The task is to find, among 12 films that contain silicon, one whose minimum direct gap is 1.089 eV, within 0.100 eV. I calculate candidates one by one with PBEsol in VASP. Here is the mean nearest-neighbour distance for each candidate, as known from earlier calculations.

| candidate | crystal structure | film | mean nearest-neighbour distance (Å) |
|---|---|---|---|
| MgSiAs2(11-20) | P3m1 | 10.1 Å | 2.36 |
| Mg2Si2SO5(100) | – | 12 Å, S at the surface | 1.75 |
| SiGeO4(010) | Pc | 7.1 Å | 1.63 |
| SrCaSi(001) | Pnma | 18.0 Å | 3.04 |
| SnSiO4(010) | Cmmm | 6.4 Å | 1.85 |
| Si2Sn3O10(001) | – | 8 Å, Si at the surface | 1.81 |
| HfSiC2(11-20) | P6_3mc | 5.0 Å | 1.91 |
| MgSiO3(100) | Pnma | 4.9 Å | 1.77 |
| Mg2Si(111) | antifluorite | 14.6 Å | 2.71 |
| ZnSiO3(100) | C2/m | 5.9 Å | 1.81 |
| CdSiN2(11-20) | R3m | 7.8 Å | 1.82 |
| TiSiC2(11-20) | P3m1 | 8.1 Å | 1.88 |

Among films that contain silicon, a larger mean nearest-neighbour distance mostly goes with a smaller minimum direct gap, according to earlier results. That guides which candidate I try.

1. My first calculation is for SiGeO4(010) and gives 3.023 eV.
2. Too high, so I move to a larger mean nearest-neighbour distance. MgSiAs2(11-20) has 2.36 Å and comes out at 0.414 eV.
3. Too low, so I move to a smaller mean nearest-neighbour distance. HfSiC2(11-20) has 1.91 Å and comes out at 0.231 eV.
4. With HfSiC2(11-20), the result gets worse instead of better, so the mean nearest-neighbour distance does not settle everything. Since the result lies below the target, I pick Mg2Si2SO5(100), whose mean nearest-neighbour distance is smaller at 1.75 Å. It gives 2.433 eV.
5. A straight line through the last two results puts the target at a mean nearest-neighbour distance of about 1.85 Å. Of the crystals left, SnSiO4(010) comes nearest (1.85 Å), and it gives 1.662 eV.
6. Going by a straight line through the last two results, the target lies near a mean nearest-neighbour distance of 1.92 Å. The closest remaining candidate is TiSiC2(11-20), at 1.88 Å, which gives 1.052 eV.

This lies within the tolerance, so the search ends with this crystal after six runs.